The biaxial strain in the (001) plane needed for a chosen density in InP (zinc blende)

For InP (zinc blende), which biaxial strain in the (001) plane brings the density to 4.829 g/cm³, within 0.006 g/cm³? We calculate it with PBEsol, using VASP. Only -1.5, -0.75, 0, +0.75 and +1.5 % are possible settings for a run here.

Run one, at 0 %: 4.766 g/cm³. So far the result is too low. The physics helps here: stretching a crystal usually lowers its density. Following that, we run -1.5 % and obtain 4.832 g/cm³. The result matches 4.829 g/cm³ within the tolerance, which ends the search after two runs. Between the runs, a setting of about -1.432 % would hit 4.829 g/cm³ exactly.